Calculations with PBE in VASP were performed for one candidate at a time, to identify which of 10 crystals that contain oxygen has a refractive index of 2.570 within 0.020.

Values of the minimum direct gap from earlier calculations are collected below for all candidates.

<table>
<tr><th>candidate</th><th>structure</th><th>minimum direct gap (eV)</th></tr>
<tr><td>BaO</td><td>NiAs type</td><td>2.6</td></tr>
<tr><td>Ti3SiO8</td><td>C2/m</td><td>1.5</td></tr>
<tr><td>BaSrHfTiO6</td><td>F-43m</td><td>2.4</td></tr>
<tr><td>LiTaO3</td><td>Amm2</td><td>3.6</td></tr>
<tr><td>YTaSi2O8</td><td>I-4m2</td><td>3.5</td></tr>
<tr><td>Rb3NbO8</td><td>I-42m</td><td>3.0</td></tr>
<tr><td>NaLaTi2O6</td><td>Fm-3m</td><td>1.8</td></tr>
<tr><td>SnPbBi2O6</td><td>R-3</td><td>1.8</td></tr>
<tr><td>KTaO3</td><td>Amm2</td><td>2.8</td></tr>
<tr><td>LiTaO3</td><td>R3c</td><td>3.7</td></tr>
</table>

Among crystals that contain oxygen, a larger minimum direct gap has mostly gone with a lower refractive index in earlier results, and the selection was made accordingly. Starting with YTaSi2O8, the refractive index comes out as 2.041. Too low. Moving to a smaller minimum direct gap, the next candidate is NaLaTi2O6 (1.8 eV), which yields 2.568. This crystal is the one sought, and the search ends after two runs.